We look for the pressure that brings the lattice parameter a of TaNb2VO10 (Cm) to 7.460 Å, allowing a tolerance of 0.010 Å. The calculations use PBEsol in VASP 6.6.1. Calculations are available only at 0, 2, 4, 6 and 8 GPa, so the answer has to be one of these settings.

We begin at 0 GPa and obtain 7.615 Å. With the value too high, the relevant fact is that pressure usually shortens the lattice parameters. Accordingly the next run uses 4 GPa, giving 7.522 Å. The linear estimate from the last two runs is about 6.7 GPa. The nearest setting we can use is 6 GPa, giving 7.465 Å. This lies within the tolerance, so 7.460 Å counts as reached after three runs in total.